You vary the pressure for SrSc2PbO6 (P4/mmm) until its mean nearest-neighbour distance comes to 2.204 Å within 0.002 Å. The calculations run in SIESTA 5.4.2 with PW91. Only the settings 0, 3, 6 and 9 GPa are available for runs.

You start at 0 GPa and obtain 2.237 Å.

So far the result is too high. We know that pressure usually brings the atoms closer together. This tells us which side to search, and the next run uses 3 GPa, which gives 2.219 Å.

A straight line through the two latest points meets the target at roughly 5.5 GPa. At 6 GPa, the nearest setting, the result is 2.203 Å.

This lies within the tolerance, so the search stops.